## Setting the strain along [001] under uniaxial stress to hit a target transverse strain for Si3Sn3N8 (Pm)

To find the strain along [001] under uniaxial stress that gives Si3Sn3N8 (Pm) a transverse strain of −0.309 % (within 0.050 %), I ran UPET 0.3.1 with PET-OMat-S at several settings. Keep in mind that the settings are limited to -1.6, -0.8, +0.8 and +1.6 %.

The first run, at −0.8 %, gave 0.243 %. So far the value is too high. Since a crystal that is stretched in one direction usually shrinks across it, the next setting should be +1.6 %. It gives −0.579 %.

Drawing a straight line through the last two points gives about +0.81 %. The closest I could run was +0.8 %, which gave −0.334 %. This lies within the tolerance of the target. The search took three runs.